Which biaxial strain in its plane brings the film height of GeBiSbS4 (single layer) to 9.590 Å, give or take 0.010 Å? The answer comes from PBEsol calculations in VASP. No values are stored for settings other than 0, +0.5, +1 and +2 %.

At 0 %, the starting run gives 9.636 Å. Starting from an end of the range produced a value that was too high, so all remaining candidates lie on one side. Next in line is +1 %, with a result of 9.538 Å.

Drawing a straight line through the last two results puts the target near +0.47 %. The closest setting on offer, +0.5 %, gives 9.586 Å. With the target of 9.590 Å met within the tolerance, the search ends.